The question is simple: for which share of Zn replaced by Mg does the band gap of Zn5CdO6 (Cm) come to 0.9 eV, within a margin of 0.1 eV? Calculations with r2SCAN in GPAW 26.7.0 supply the answer. The calculations can only be run at a fixed set of settings, however: 0, 20, 60, 80 and 100 %.

Starting at 20 %, we obtain 1.2 eV. That is too high, and a single run does not show which way to go, so a second is made at 80 %. It gives 2.4 eV. A straight line through the last two runs reaches the target at about 5 %. The nearest available setting is 0 %, which gives 0.9 eV. The result is within the tolerance, so the search finishes after three runs.

The full sequence of calculations, as described above, is set out in the table below.

```json
[
  {"share replaced (%)": 20, "band gap (eV)": 1.2},
  {"share replaced (%)": 80, "band gap (eV)": 2.4},
  {"share replaced (%)": 0, "band gap (eV)": 0.9}
]
```